Calculations with PBE in VASP 6.6.1 were used to establish the biaxial strain in the (001) plane at which Al2Ga2GeO8 (Cm) attained a volume per atom of 10.909 Å³, with a tolerance of 0.020 Å³. The grid of settings comprised -0.8, 0, +0.8 and +1.6 % only.

At 0 %, the initial calculation yielded 10.785 Å³. The result was too low. It is known that stretching a crystal usually gives it more volume. The search therefore moved to +0.8 %, and this run gave 10.903 Å³. This lay close enough to the target of 10.909 Å³, and the search stopped after two runs.